### Searching among crystals of space group R3m for a chosen effective hole mass

Calculations with r2SCAN in the unnamed code are used to identify which of 11 crystals of space group R3m reaches an effective hole mass of 1.6 mₑ, within 0.1 mₑ. The candidates are treated one at a time.

The following table gives the band gap for every candidate, taken from earlier calculations.

| candidate | band gap (eV) |
|---|---|
| Mg2Zn5Te6S | 1.2 |
| Al2Ga2InSb5 | 0.4 |
| B5SbAs3P | 0.6 |
| Al2Ga2Sb3As | 0.7 |
| Al3GaSb3P | 0.7 |
| ZrHfSn2O6 | 3.2 |
| Y2ScGaN4 | 1.0 |
| AlGa3InN5 | 1.2 |
| Cu4SeC4S3N4 | 2.3 |
| AlGa3InAs5 | 0.5 |
| Rb2IBrO6 | 3.8 |

In crystals of space group R3m, as earlier calculations show, a larger band gap mostly coincides with a larger effective hole mass. The search takes this tendency as its guide. The first calculation, for Al2Ga2Sb3As, yields 0.1 mₑ. The result falls short of the target, and the search turns to a larger band gap. The choice is Rb2IBrO6, at 3.8 eV, which yields 1.6 mₑ. This is the crystal the search was meant to find, and it took two runs to reach it.